Target elastic constant C12 within crystals of space group P-6m2 that contain sulfur

This search goes through 10 crystals of space group P-6m2 that contain sulfur, one at a time, until one shows an elastic constant C12 of 66.73 GPa within 1.00 GPa. Method: PET-OMat-S+D3(BJ) in UPET. Known formation energy of the candidates, taken from earlier calculations:

```
candidate	formation energy (eV/atom)
Ba3Se2S	-2.0686
WMoTe2S2	-0.4798
WMo3Se2S6	-0.8912
Ca3Se2S	-2.1038
La2Se2S	-1.8082
Sr3Se2S	-2.1168
GaInSeS	-0.5499
GaTlS2	-0.4139
Ga2TeS	-0.4498
GaTlSeS	-0.3529
```

Earlier results for crystals of space group P-6m2 that contain sulfur show that those with a higher formation energy mostly have a lower elastic constant C12. This guides the choice.

WMo3Se2S6 is calculated first and gives 53.06 GPa. Since the value is too low, La2Se2S is tried next for its lower formation energy of -1.8082 eV/atom. It gives 66.51 GPa. Close enough to 66.73 GPa, so this crystal is the one looked for.